Starting from 14 crystals of space group P4/mmm, candidates were calculated one by one with PET-MAD-S 1.6+D3(BJ) in UPET to find one with a bulk modulus of 169.77 GPa, within 6.00 GPa. The table below lists the volume per atom of the candidates, taken from earlier calculations.

<table>
<tr><th>candidate</th><th>volume per atom (Å³)</th></tr>
<tr><td>Li6SbAs</td><td>15.2</td></tr>
<tr><td>Rb4SrSe2F2</td><td>42.7</td></tr>
<tr><td>Ba2ZrSnO6</td><td>14.4</td></tr>
<tr><td>Rb2CaZnF6</td><td>15.6</td></tr>
<tr><td>Cs2CdCl2F2</td><td>27.5</td></tr>
<tr><td>Al2InF9</td><td>13.9</td></tr>
<tr><td>RbN3</td><td>19.1</td></tr>
<tr><td>Rb2MgZnF6</td><td>13.4</td></tr>
<tr><td>Rb2BaZnF6</td><td>20.0</td></tr>
<tr><td>SrCa2AsN</td><td>22.6</td></tr>
<tr><td>YAlN2</td><td>11.9</td></tr>
<tr><td>Ca2SeS</td><td>24.2</td></tr>
<tr><td>CsKF2</td><td>23.2</td></tr>
<tr><td>ScAl2F9</td><td>13.3</td></tr>
</table>

The choice of the next candidate was guided by earlier results for crystals of space group P4/mmm: in these, a larger volume per atom was mostly found together with a lower bulk modulus. The search began with Ca2SeS, whose bulk modulus came out as 55.94 GPa. To raise the value, a smaller volume per atom was needed. YAlN2, with a volume per atom of 11.9 Å³, came next and gave 181.45 GPa. A straight line through the last two results put the target at a volume per atom of about 13.0 Å³. Of the crystals left, ScAl2F9 came nearest (13.3 Å³), and it gave 115.98 GPa. The search ended without a match. Based on the results obtained and the rule that guided the search, the wanted crystal was expected to have a volume per atom between 11.9 Å³ and 13.3 Å³, but none of the untried candidates fell in that range. The closest result was that of YAlN2, at 181.45 GPa.